### Tuning the lattice parameter c of TiRu3O8 (Immm) by share of Ru replaced by Ge

The aim is to find the share of Ru replaced by Ge at which the lattice parameter c of TiRu3O8 (Immm) reaches 6.50 Å, within 0.01 Å. Calculations with SevenNet-0 in SevenNet are used to answer this. Runs can be carried out at 0, 33.3, 66.7 and 100 %, and at no other settings.

For the first run, at 100 %, the value obtained is 6.39 Å. Because the opening run at the extreme end of the range already produced a value below the target, the search could move in one direction only. At 33.3 % the result was 6.45 Å. Although the last step went the right way, it fell short, so the next run is made further on at 0 %. It yields 6.50 Å. Since the target of 6.50 Å is met within the tolerance, the search stops here.